This entry records a search for the pressure that brings the volume per atom of InAgSi2O6 (I-42m) to 9.08 Å³, with a tolerance of 0.02 Å³. Each run uses PBE in GPAW. Calculations are available only at 0, 4, 8 and 12 GPa.

The first run, at 0 GPa, gives 9.53 Å³. At this stage the result is too high. It is known that pressure lowers the volume per atom, so the search moved to 8 GPa, which gave 9.21 Å³. The last two runs, joined by a straight line, reach the target at approximately 11.3 GPa. The next run is therefore at 12 GPa, which gives 9.07 Å³. This lies within the tolerance, so the search ends here.